## Which thickness of a film with (10-10) faces brings the density of states near the Fermi level of NiRu (R-3m) to its target value

At what thickness of a film with (10-10) faces does the density of states near the Fermi level of NiRu (R-3m) come to 1.85 states/eV per atom, within 0.01 states/eV per atom? To answer this, we ran calculations with r2SCAN in VASP at a sequence of settings. We took the crystal structures as relaxed earlier with PBE. The calculations could only be carried out at 3.8, 4.5, 5.3 and 6 Å, so the answer has to be read from these settings.

The first run, at 6 Å, gave 1.71 states/eV per atom. After the first run, made at an extreme of the range, came out too low, the direction of the search was fixed, and the following run at 5.3 Å produced 1.85 states/eV per atom. That is close enough to the target of 1.85 states/eV per atom, and no further runs were needed.